You want to know what shear strain between [11-20] and [1-100] brings the mean nearest-neighbour distance of RbLuSe2 (R-3m) to 2.98 Å, give or take 0.01 Å. I find out with PBE in VASP 6.6.1. Keep in mind that the setup allows 0, +2.25, +4.5 and +6.75 % and nothing else.

At 0 %, the first run comes out at 3.00 Å.

The first run was made at an extreme of the available settings, and the value obtained was too high. Only the settings on one side therefore remain, and +4.5 % is taken next. It gives 2.96 Å.

Going by a straight line through the last two points, the target lies at about +2.2 %. So I take +2.25 %, the nearest setting, which gives 2.98 Å.

This lies within the tolerance, so I stop the search.